Which of 12 crystals that contain copper reaches a bulk modulus of 77.00 GPa, within 5.00 GPa, is settled by calculation. With PET-MAD-S 1.6 in UPET, the candidates are treated one at a time.

We begin from the formation energy of the candidates, available from earlier calculations and listed below.

\begin{tabular}{lr}
\hline
candidate & formation energy (eV/atom) \\
\hline
GaCuTe2 (I-42d) & -0.359 \\
ScAlCu2SeS3 (P1) & -1.121 \\
Mg4Cu3AuSn4 (P-43m) & -0.257 \\
CuAg5Sn2 (Pm) & 0.062 \\
Al3CuIrMo3 (P3m1) & -0.164 \\
Cu3W4 (P6/mmm) & 0.319 \\
CdCu2SnSe2S2 (C2) & -0.497 \\
Ga2CuSnN4 (P-6m2) & 0.075 \\
CaZn3Cu2 (P6/mmm) & -0.268 \\
Al3CuAg (P3m1) & -0.050 \\
CuAgSn (R3m) & 0.227 \\
NbCu2Ir (P4/mmm) & -0.062 \\
\hline
\end{tabular}

Among crystals that contain copper, a higher formation energy has mostly gone together with a higher bulk modulus in earlier results, and the search makes use of this.

1. The search starts with NbCu2Ir. Its bulk modulus is 184.01 GPa.
2. To bring the value down, we move to a lower formation energy and take CdCu2SnSe2S2, at −0.497 eV/atom. The calculation gives 61.92 GPa.
3. The two latest results, taken on a straight line, point to a formation energy of roughly −0.443 eV/atom. We choose GaCuTe2, whose formation energy of −0.359 eV/atom is the nearest remaining, and obtain 51.48 GPa.
4. With GaCuTe2 the value moved the wrong way. The formation energy guides the search, but it does not decide everything, and we carry on. To bring the value up, we move to a higher formation energy and take Al3CuIrMo3, at −0.164 eV/atom. The calculation gives 163.84 GPa.
5. Joining the last two results by a straight line, we expect the target at a formation energy of about −0.315 eV/atom. Among those left, CaZn3Cu2 (−0.268 eV/atom) is nearest and gives 76.01 GPa.

The result meets the target of 77.00 GPa within the tolerance, and this crystal is the one sought.